### Searching crystals that contain phosphorus for a target band gap

This record asks which of 12 crystals that contain phosphorus has a band gap of 1.211 eV, to within 0.050 eV. The band gap is calculated for one candidate at a time with LDA in FLEUR MaX-R8.1. The calculations use structures previously relaxed with a different method, r2SCAN. The mean atomic mass of each candidate is already known and is listed below.

\begin{tabular}{lr}
\hline
candidate & mean atomic mass (u) \\
\hline
AlGaIn2AsP3 (Cm) & 61.8 \\
Al4As3P (Amm2) & 45.5 \\
BPO4 (I-4) & 17.6 \\
Hf5P4C (I4/m) & 102.8 \\
CsBe4P3 (P4/mmm) & 32.7 \\
MgGeAsP (I2\_12\_12\_1) & 50.7 \\
Ga2PN (Pmn2\_1) & 46.1 \\
GaNi5P (P4/mmm) & 56.3 \\
B2PN (R3m) & 16.7 \\
AlGaInP3 (P3m1) & 50.7 \\
Ga7Sb2As2P3 (R3m) & 69.6 \\
YCd2PC (P4mm) & 71.3 \\
\hline
\end{tabular}

Earlier work on crystals that contain phosphorus suggests that their mean atomic masses and band gaps mostly move in opposite directions, a higher mean atomic mass going with a smaller band gap. That guided the selection here.

MgGeAsP is calculated first and gives 1.065 eV. With the result too low, the next choice is Ga2PN, which has a lower mean atomic mass (46.1 u). The calculation gives 0.000 eV. Contrary to the rule of thumb, Ga2PN ended up further from the target. Evidently mean atomic mass is not all that counts. The search goes on. As the result falls short of the target, the next candidate has a lower mean atomic mass. Al4As3P (45.5 u) yields 1.206 eV. This crystal is therefore the one sought, and the search ends here.